Search over the pressure for a desired lattice parameter c of IrMoO6 (P4/mmm)

We want to find the pressure at which IrMoO6 (P4/mmm) has a lattice parameter c of 7.4927 Å, allowing a tolerance of 0.0100 Å. The calculations use PET-OMat-S in UPET. The calculations are restricted to the following settings: 0, 5, 10 and 20 GPa.

We begin at 0 GPa, which yields 7.6071 Å.

With the value too high, the choice of the next setting follows from the fact that pressure usually shortens the lattice parameters. Accordingly, 10 GPa is tried next, and it yields 7.4897 Å.

This lies within the tolerance, which completes the search.

If the runs are interpolated, 7.4927 Å itself corresponds to roughly 9.74 GPa.